**Adjusting the pressure to set the effective hole mass of RbBr (rock salt)**

We seek the pressure at which RbBr (rock salt) has an effective hole mass of 1.238 mₑ, to within 0.020 mₑ, and determine it with revTPSS calculations in VASP 6.6.1. We are restricted to the settings 0, 1, 2, 3 and 4 GPa, since these are the only ones for which calculations can be run.

At 0 GPa, the starting point, the result is 1.621 mₑ. A value that is too high at the very edge of the range leaves only one side to search. Of the settings on that side, 1 GPa comes next. It gives 1.438 mₑ. By a linear estimate from the two latest runs the target lies at about 2.1 GPa, so the next run is made at 2 GPa, the nearest setting available. It gives 1.316 mₑ. A straight line through the last two runs reaches the target at about 2.6 GPa. The nearest setting available is 3 GPa, which gives 1.228 mₑ. This lies within the tolerance of the target, so the search ends after four runs.